GaBP2 (R3m): finding the biaxial strain in the (0001) plane that gives the wanted density

At which biaxial strain in the (0001) plane does the density of GaBP2 (R3m) come to 3.663 g/cm³, within 0.009 g/cm³? We run PBE+D3(BJ) calculations in Quantum ESPRESSO 7.5 to find out. We restrict the search to 0, +1, +2 and +3 %, since the setup allows runs at these settings only.

The first result is 3.786 g/cm³, at 0 %.

The result so far is too high. Since stretching a crystal usually lowers its density, the search moves to +2 %, which gives 3.663 g/cm³. That meets the tolerance, and the search for 3.663 g/cm³ ends here.